At which volume per atom does the pressure of Sn (fcc) reach 5.7 GPa, within 0.7 GPa? We answer this with LDA calculations in VASP 6.6.1. We can run the calculation only at 22.769, 23.804, 25.845, 25.874, 27.944 and 28.979 Å³.

We start the search at 22.769 Å³, which gives 9.8 GPa.

So far the value is too high. Given that a smaller volume means a higher pressure, the search turns to 23.804 Å³, where the calculation yields 5.7 GPa. Here the result reaches the target of 5.7 GPa within the tolerance, and the search ends.